The task is to find the pressure at which ZrSi3Ge2C2 (R3m) has a density of 5.08 g/cm³, to within 0.03 g/cm³. The answer is sought through PBEsol calculations in VASP 6.6.1. Calculations are available at the following settings only: 0, 2.5, 5 and 10 GPa.

At 0 GPa, the starting point, the result is 4.82 g/cm³. The last value was too low, and pressure raises the density. Accordingly, 5 GPa is tried next and yields 5.01 g/cm³. Further along in the same direction, at 10 GPa, the result is 5.17 g/cm³. The target of 5.08 g/cm³ lies between the results for 5 GPa and 10 GPa, which are neighbouring settings, but neither falls within the tolerance. The closer of the two is 5 GPa, at 5.01 g/cm³. A linear interpolation between them reaches the target at about 7.2 GPa.